**Finding a crystal with a given minimum direct gap among crystals of space group I-42m**

Task: among 10 crystals of space group I-42m, find one whose minimum direct gap is 2.0 eV, within 0.1 eV. Candidates are computed one after another. We use PBEsol in CP2K 2026.2.

From earlier calculations we have the following volumes per atom.

| candidate | volume per atom (Å³) |
|---|---|
| Rb3NbTe4 | 56.20 |
| ZrHf2TiO8 | 10.71 |
| Rb3NbO8 | 16.88 |
| Rb3NbS4 | 40.02 |
| ZnGa2SiN4 | 10.93 |
| NaLaTi2O6 | 11.46 |
| Zr3HfO8 | 11.12 |
| Hf3SnO8 | 11.09 |
| TiCdCu2Te4 | 28.74 |
| Rb3NbSe4 | 45.49 |

Among crystals of space group I-42m, a larger volume per atom mostly goes with a smaller minimum direct gap. Earlier results show this. We use it to pick the next candidate.

The search begins with Rb3NbS4. It gives 2.4 eV. This is too high. So a crystal with a larger volume per atom comes next. That is Rb3NbSe4, with a volume per atom of 45.49 Å³. It gives 2.0 eV. This crystal meets the target of 2.0 eV. The search stops here.